Choosing the biaxial strain in the (001) plane for V3Fe3Co2 (P-4m2) to reach a set density

We want to find the biaxial strain in the (001) plane at which V3Fe3Co2 (P-4m2) has a density of 8.35 g/cm³, allowing a tolerance of 0.01 g/cm³. The calculations use LDA in the unnamed plane-wave code. Only the settings -0.5, 0, +0.5 and +1 % were available for the runs.

The first run, at 0 %, gives 8.32 g/cm³. With the value too low, the choice of the next setting follows from the fact that stretching a crystal usually lowers its density. Accordingly, -0.5 % is tried next, and it yields 8.35 g/cm³. The result is close enough to the target of 8.35 g/cm³, and the search stops after two runs.